Tuning the density of MgZn2SeS2 (P3m1) by biaxial strain in the (0001) plane

The aim was to find the biaxial strain in the (0001) plane at which MgZn2SeS2 (P3m1) attained a density of 3.75 g/cm³ within 0.01 g/cm³. Calculations were performed with PBE in VASP. Only the settings -3, -1.5, 0, +1.5 and +3 % were available for the calculations.

The search began at +1.5 %, which gave 3.63 g/cm³. The value obtained so far was too low. Since stretching a crystal usually lowers its density, the search moved to 0 %, which gave 3.71 g/cm³. Since the last change was in the correct direction but too small, we continued to -3 % and obtained 3.86 g/cm³. A linear estimate based on the last two runs gave about -0.8 %, and the next calculation was made at the nearest setting, -1.5 %. It gave 3.78 g/cm³. Between -1.5 % and 0 %, two adjacent settings, the result crossed the target of 3.75 g/cm³ without either value falling within the tolerance. The nearest result, 3.78 g/cm³, was obtained with -1.5 %. By linear interpolation, the target corresponded to about -0.9 %.